Strain normal to the plane of Fe3Ni5 (Pmm2) as a function of biaxial strain in the (001) plane

Problem: at which biaxial strain in the (001) plane does the strain normal to the plane of Fe3Ni5 (Pmm2) reach 0.81 %, within 0.08 %? Calculations with PBE in VASP answer this. The calculations are restricted to the settings -1, -0.5, +0.5 and +1 %.

First run: -0.5 %, result 0.40 %.

With the value too low, the next setting is chosen on the side indicated by physics: a crystal that is stretched in a plane usually gets thinner across it. This gives -1 %, with the result 0.83 %.

The deviation from the target 0.81 % is within the tolerance. The search ends here.